**A crystal with a prescribed ionisation energy from among films that contain hafnium**

The question here is which of 10 films that contain hafnium has an ionisation energy of 4.863 eV, to within 0.200 eV. I calculated the ionisation energy of the candidates one after another with LDA, using SIESTA. I took the crystal structures from earlier relaxations performed with PBEsol. The following table gives the previously calculated band gap for each candidate.

<table>
<tr><th>candidate</th><th>crystal structure</th><th>film</th><th>band gap (eV)</th></tr>
<tr><td>HfPbO3(001)</td><td>Pnma</td><td>11.6 Å</td><td>2.06</td></tr>
<tr><td>HfTiO4(001)</td><td>P2_1</td><td>5.0 Å</td><td>2.63</td></tr>
<tr><td>HfZn2SnO6(010)</td><td>P2_1/c</td><td>8.0 Å</td><td>2.01</td></tr>
<tr><td>HfVO4(100)</td><td>Cmmm</td><td>6.5 Å</td><td>0.17</td></tr>
<tr><td>HfSiC2(11-20)</td><td>R3m</td><td>6.6 Å</td><td>0.76</td></tr>
<tr><td>HfSiO4(110)</td><td>I4_1/amd</td><td>9.3 Å</td><td>4.35</td></tr>
<tr><td>HfTiC2(10-10)</td><td>R-3m</td><td>3.6 Å</td><td>0.40</td></tr>
<tr><td>HfGeO4(001)</td><td>I4_1/a</td><td>7.8 Å</td><td>3.61</td></tr>
<tr><td>HfTiSe4(110)</td><td>I4_1/amd</td><td>12.5 Å</td><td>0.72</td></tr>
<tr><td>RbHfAgTe3(010)</td><td>P2_1/m</td><td>8.3 Å</td><td>1.13</td></tr>
</table>

The choice of candidates was guided by earlier results for films that contain hafnium, in which a larger band gap was mostly accompanied by a higher ionisation energy.

I began with HfPbO3(001) and found an ionisation energy of 5.550 eV. This is too high, so I turned to a crystal with a smaller band gap: RbHfAgTe3(010), whose band gap is 1.13 eV. It gave 4.726 eV. The crystal thus meets the criterion, and the search was complete after two runs.